Search among crystals of space group Cm that contain sulfur for a chosen band gap

The aim is to find, among 14 crystals of space group Cm that contain sulfur, a crystal whose band gap is 2.304 eV to within 0.100 eV. The band gap was computed with r2SCAN in GPAW, one candidate at a time. For each candidate, the formation energy is already known from earlier calculations, as listed below.

| candidate | formation energy (eV/atom) |
|---|---|
| MgZn2CdSeS3 | -1.0672 |
| Pb6Te2Se3S | -0.5526 |
| Mg3Zn2Se2S3 | -1.3127 |
| GeBi2Te2S2 | -0.1602 |
| Mg3CdS4 | -1.4619 |
| KNaAg4S3 | -0.5618 |
| ZnCd5SeS5 | -0.8253 |
| Pb6TeSe3S2 | -0.5861 |
| Mg5PbSe4S2 | -1.3273 |
| BaAg2GeSe3S | -0.8614 |
| Sn2Sb2Te3S2 | -0.1843 |
| Hf2Ti2SeS7 | -1.6275 |
| Cd6Te4SeS | -0.6140 |
| BiSbTe2S | -0.2305 |

The choice is guided by earlier results for crystals of space group Cm that contain sulfur: those with a higher formation energy mostly have a smaller band gap. Starting with GeBi2Te2S2, we obtain a band gap of 0.373 eV. Too low a value calls for a lower formation energy. The next candidate is MgZn2CdSeS3, at -1.0672 eV/atom, and it gives 2.294 eV. This crystal therefore meets the requirement, and no further candidates need to be calculated.